## Control of the effective hole mass of TiO2 (rutile) by way of the shear strain between [001] and [100]

At which shear strain between [001] and [100] does the effective hole mass of TiO2 (rutile) reach 3.79 mₑ, within 0.02 mₑ? Calculations with PBE in Quantum ESPRESSO 7.5 are used to find out. Runs can be performed at 0, +1.5, +3 and +4.5 % and at no other settings.

A first calculation at +1.5 % yields 3.41 mₑ.

The value is below the target, but the direction of change is not yet known. At 0 %, a second run gives 3.36 mₑ.

The change was in the wrong direction. A run at +4.5 %, on the other side, gives 3.80 mₑ.

The target was 3.79 mₑ. This result is within the tolerance, so no further run is needed.

By interpolation between the runs, the value of exactly 3.79 mₑ falls at about +4.42 %.